## Finding a target bulk modulus among crystals that contain lanthanum

The question was which of 11 crystals that contain lanthanum comes to a bulk modulus of 67.3 GPa, within 4.0 GPa. I calculated the bulk modulus one candidate at a time with PBEsol in the unnamed code.

Earlier calculations give the formation energy for every candidate, and I have collected these in the following table.

| candidate | structure | formation energy (eV/atom) |
|---|---|---|
| LaCuO2 | P6_3/mmc | -2.316 |
| NaLaSn2O6 | P4/mmm | -2.151 |
| La2MgSiO6 | R-3 | -3.256 |
| LaAuPb | P6_3mc | -0.728 |
| LaZnSi | P6_3/mmc | -0.665 |
| La4Y2O9 | R3 | -3.493 |
| La4Pt4Bi3Sb | P-43m | -1.053 |
| LaCd2Ge2 | P-3m1 | -0.375 |
| LaSc2GaO6 | R3 | -3.132 |
| LaTaSi2O8 | I-4m2 | -2.914 |
| La4SeS3 | Pm-3m | -2.185 |

In earlier results for crystals that contain lanthanum, the ones with a higher formation energy mostly have a lower bulk modulus, so I picked candidates with that in mind. For LaSc2GaO6, the first one I calculated, the result was 164.0 GPa. Being too high, the result pointed to a crystal with a higher formation energy. That was LaAuPb, at -0.728 eV/atom, with a result of 71.4 GPa. A linear estimate from the last two results gives a formation energy of roughly -0.622 eV/atom, so I took LaZnSi, the nearest of those left at -0.665 eV/atom, and got 84.2 GPa. The rule of thumb failed for LaZnSi, whose result lay further from the target, so the formation energy alone does not settle it. The search continued from that point. Being too high, the result pointed to a crystal with a higher formation energy. That was LaCd2Ge2, at -0.375 eV/atom, with a result of 65.6 GPa. That matches 67.3 GPa, so this crystal is the one the search was after.